The target is a minimum direct gap of 2.572 eV for ZrHf4Pb5O15 (Cmm2), with an accepted deviation of 0.009 eV. The required biaxial strain in the (001) plane is found from a series of PBE calculations in Quantum ESPRESSO. The available settings are limited to -1, 0, +1 and +2 %, and no runs are possible at other values.

Starting at 0 %, the first result is 2.455 eV.

This value is below the target. Since the direction of the required change cannot be inferred from a single run, a second run is made at -1 %, which gives 2.574 eV. The target is thereby met within the tolerance, so no further runs are made.